## Selecting among crystals that contain oxygen by mean nearest-neighbour distance

Among 15 crystals that contain oxygen, we seek one with a mean nearest-neighbour distance of 1.943 Å, allowing a deviation of 0.020 Å. Each candidate is calculated separately with optB88-vdW, using CP2K 2026.2. Each candidate's mean atomic mass was already known, and these values are collected below.

```
candidate	mean atomic mass (u)
HfO2 (P4_2/nmc)	70.16
HfTiO4 (R-3m)	48.39
Ba2TiSnO6 (Amm2)	53.72
InAgO2 (R-3m)	63.67
PbTiO3 (I4/m)	60.61
TiGeO4 (Cmmm)	30.75
CuRhO2 (R-3m)	49.61
WMoBr4O4 (Pm)	66.34
SnPbO3 (cubic perovskite)	74.78
MoO3 (P2_1/m)	35.99
Hf3SnO8 (Immm)	65.18
Al2O3 (R-3c)	20.39
KNbO3 (R3m)	36.00
HfO2 (fluorite)	70.16
HfTi2GeO8 (P3)	39.57
```

For crystals that contain oxygen, earlier results show that the mean atomic mass and the mean nearest-neighbour distance mostly rise together, with a higher mean atomic mass usually meaning a larger mean nearest-neighbour distance. This pattern guided which candidates were tried.

For KNbO3, the first crystal tried, the result is 2.092 Å.

Being above the target, this calls for a lower mean atomic mass. The next candidate is therefore Al2O3, whose mean atomic mass of 20.39 u leads to 1.868 Å.

Drawing a straight line through the two most recent results places the target near a mean atomic mass of 25.62 u. The nearest remaining candidate is TiGeO4 (30.75 u), which yields 1.934 Å.

With this the search ended, since this crystal meets the target of 1.943 Å, after three runs in total.